Among 13 crystals that contain bismuth, one with an elastic constant C33 of 61.15 GPa, within 3.00 GPa, is sought. Candidates are calculated one at a time with PBEsol in VASP 6.6.1. Earlier calculations provide the mean nearest-neighbour distance of every candidate, listed below.

| candidate | structure | mean nearest-neighbour distance (Å) |
|---|---|---|
| YBi2ClO4 | P4/mmm | 2.381 |
| K3Bi | P6_3/mmc | 3.569 |
| Al2GaBi3 | P3m1 | 2.744 |
| Bi4Te2Se | R-3m | 3.059 |
| BiAs | R3m | 2.827 |
| GaBiSeO6 | P312 | 1.900 |
| LiBiSe2 | R-3m | 2.829 |
| KCdBi | P4/nmm | 3.213 |
| BaPd2Bi2 | P4/mmm | 2.945 |
| InBi | P4/nmm | 3.113 |
| RbZnBi | P4/nmm | 3.108 |
| In2BiP | P-4m2 | 2.671 |
| AgBiTeO | P4/nmm | 2.613 |

The choice is guided by earlier results for crystals that contain bismuth: where the mean nearest-neighbour distance is larger, the elastic constant C33 is mostly lower.

For YBi2ClO4, the first candidate, the elastic constant C33 is 91.53 GPa.

Too high, hence a larger mean nearest-neighbour distance. In2BiP, at 2.671 Å, gives 66.93 GPa.

A straight line through the last two results puts the target at a mean nearest-neighbour distance of about 2.739 Å. Of those left, Al2GaBi3 comes nearest (2.744 Å) and gives 80.18 GPa.

The result for Al2GaBi3 moved away from the target, against the rule of thumb, so mean nearest-neighbour distance is not all that counts. The search goes on. To bring the value down, LiBiSe2 with a larger mean nearest-neighbour distance (2.829 Å) is calculated next: 60.75 GPa.

The value falls inside the tolerance, so the search stops with this crystal.